This search aims to identify, among 12 crystals that contain barium, one whose band gap equals 1.29 eV within 0.20 eV. The band gap of each candidate is computed individually with GLLB-SC in GPAW 26.7.0. All calculations used structures that had previously been relaxed with PBE.

The following table lists the candidates with their previously known mean atomic mass.

| candidate | structure | mean atomic mass (u) |
|---|---|---|
| Ba2HfTiO6 | Fm-3m | 60 |
| Ba2ZnBiSb | Ima2 | 134 |
| BaPI | Cc | 98 |
| BaPbPI | Pmm2 | 126 |
| BaHfO2F2 | R3m | 64 |
| BaTiO3 | cubic perovskite | 47 |
| Ba2ZrSnO6 | P4/mmm | 58 |
| Ba3ZrTi2O9 | Cmmm | 50 |
| Ba3TiO5 | I4/mcm | 60 |
| BaZrO3 | cubic perovskite | 55 |
| BaS2 | Cmmm | 67 |
| BaSrMg4Sb4 | P-3m1 | 81 |

The choice of the next candidate is guided by earlier results for crystals that contain barium, in which a higher mean atomic mass is mostly accompanied by a smaller band gap. The first candidate is BaSrMg4Sb4, with a calculated band gap of 1.91 eV. The result lies above the target. Moving to a higher mean atomic mass, the next candidate is BaPbPI (126 u), which gives 0.93 eV. The straight line defined by the two most recent results reaches the target at a mean atomic mass near 109 u. Accordingly, BaPI is calculated next, its mean atomic mass of 98 u being the closest among those left. The result is 1.07 eV. After three runs, the search ends without a crystal at the target of 1.29 eV. The results obtained and the search rule place the expected mean atomic mass between 81 u and 98 u, but no candidate that remains untested lies in that range. The nearest value was recorded for BaPI, at 1.07 eV.